We determine, with r2SCAN calculations in VASP, the pressure that brings the lattice parameter c of Ge3SnTe2S2 (P4/mmm) to 11.608 Å within 0.006 Å. Calculations are available only at 0, 0.5, 1, 1.5 and 2 GPa.

The first run, at 1.5 GPa, gives 11.512 Å. Given that pressure usually shortens the lattice parameters and that the present value is too low, the next run uses 0.5 GPa. Its result is 11.575 Å. The last two runs, joined by a straight line, point to about -0.02 GPa. At 0 GPa, the nearest available setting, the result is 11.608 Å. This run is within the tolerance, and the search concludes after three runs.

Each run described above appears in the table below, in the order in which it was made.

```json
[
  {"pressure (GPa)": 1.5, "c (Å)": 11.512},
  {"pressure (GPa)": 0.5, "c (Å)": 11.575},
  {"pressure (GPa)": 0, "c (Å)": 11.608}
]
```